### Tuning the formation energy of CaHgAs (P-62m) by share of As replaced by P

Goal: find the share of As replaced by P at which the formation energy of CaHgAs (P-62m) equals −0.6514 eV/atom to within 0.0020 eV/atom. Method: PBEsol calculations in Quantum ESPRESSO 7.5. Runs can be done at 0, 33.3, 66.7 and 100 %, and at no other setting.

We start at 0 %. The result is −0.6686 eV/atom.

The result of the first run, made at the edge of the range of settings, was below the target. This leaves settings on one side only. Of these, 33.3 % is run next, with the result −0.6520 eV/atom.

The result meets the target of −0.6514 eV/atom within the tolerance. The search stops here.